### Finding the biaxial strain in the (100) plane that gives GaCd2CuS4 (I-42m) a target minimum direct gap

Using PBE in GPAW 26.7.0, we looked for the biaxial strain in the (100) plane at which the minimum direct gap of GaCd2CuS4 (I-42m) equals 0.57 eV to within 0.01 eV. Only the settings -3.6, -2.4, -1.2 and 0 % are available for runs, so the search is limited to these.

Starting from 0 %, the result is 0.49 eV. The first run used the setting at the very end of the range, and its result came out too low. That leaves only the settings on one side of it, so the next run used -1.2 %, which gave 0.52 eV. Drawing a straight line through the last two results puts the target near -3.2 %, so we run at -3.6 %, the closest setting available, and get 0.58 eV. With that, the result sits within the tolerance of the target, and the search closes after three runs.